**Screening films that contain tantalum for a given surface energy**

The task is to find a surface energy of 1.8 J/m², within 0.1 J/m², among 12 films that contain tantalum. Candidates are calculated one at a time using PBE in VASP. Known values of the mean nearest-neighbour distance, from earlier calculations, are as follows:

```
candidate,crystal structure,film,mean nearest-neighbour distance (Å)
TiTaRu2(100),Pmma,6.7 Å,2.639
TaMoN2(10-10),P-3m1,5.0 Å,2.123
TaWMo(110),Fmm2,6.6 Å,2.644
TaVO4(100),Cmmm,9.9 Å,1.931
Ta4N5(001),I4/m,8.6 Å,2.072
TaNi3(100),Pmmn,6.4 Å,2.508
Ta2WSi6(001),C222,6.6 Å,2.580
TaC(11-20),WC type,7.6 Å,2.154
LuTaO4(010),C2/c,10.9 Å,1.941
TiTaS2(100),Imm2,9.8 Å,2.470
TiTa2C3(001),Immm,9.4 Å,2.163
TaW2CN2(010),Amm2,8.8 Å,2.136
```

Candidates are chosen using a trend seen in earlier results for films that contain tantalum. Those with a larger mean nearest-neighbour distance mostly show a higher surface energy. First, LuTaO4(010): the result is 1.3 J/m². The value is short of the target, so we pick TaMoN2(10-10), whose mean nearest-neighbour distance is larger at 2.123 Å. The calculation gives 1.8 J/m². This crystal falls within the tolerance and is therefore the match. The search took two runs.